Strain along [0001] under uniaxial stress required for a target volume per atom in Ti (P6/mmm)

We want to find the strain along [0001] under uniaxial stress that brings the volume per atom of Ti (P6/mmm) to 16.92 Å³, within 0.02 Å³. The volume per atom is calculated with r2SCAN, using the unnamed code. Calculations can be run only at the following settings: -1.5, -0.75, 0, +0.75 and +1.5 %.

The first run, at -1.5 %, gives 16.85 Å³. With the result too low, the choice of the next setting follows from the fact that stretching a crystal usually gives it more volume. Running -0.75 % gives 16.93 Å³.

That is within the accepted range of the target, so the search finishes here. If one interpolates between the runs, the 16.92 Å³ mark would be hit at roughly -0.844 %.